For BiFeO3 (R3c), the strain along [0001] under uniaxial stress is sought at which the density equals 8.497 g/cm³ to within 0.005 g/cm³. The runs are done with TM in VASP. The available settings are limited to -1.5, -1, -0.5 and 0 %.

The search starts at 0 %, which gives 8.485 g/cm³. It is known that stretching a crystal usually lowers its density. The value so far being too low, -0.5 % was chosen next and gave 8.512 g/cm³. The search ends without a match. The target of 8.497 g/cm³ lies between the results for -0.5 % and 0 %, which are adjacent settings. Neither is within the tolerance. The nearer one is 0 %, with 8.485 g/cm³, and linear interpolation puts the target at about -0.22 %.